### Determination of the biaxial strain in the (010) plane at which Ti2NbCo8W (Pmm2) attains a prescribed density

The biaxial strain in the (010) plane at which the density of Ti2NbCo8W (Pmm2) reaches 9.30 g/cm³, within 0.02 g/cm³, is determined from calculations with SevenNet-l3i5 in SevenNet. Runs can be carried out at -1, 0, +1 and +2 % and at no other settings.

Starting at 0 %, the calculation yields 9.49 g/cm³.

The last value was found to be too high. This points to the side of +2 %, because stretching a crystal usually lowers its density, and a value of 9.29 g/cm³ was obtained with that setting. This result meets the target within the tolerance. The search was accordingly concluded, two runs having been made in all.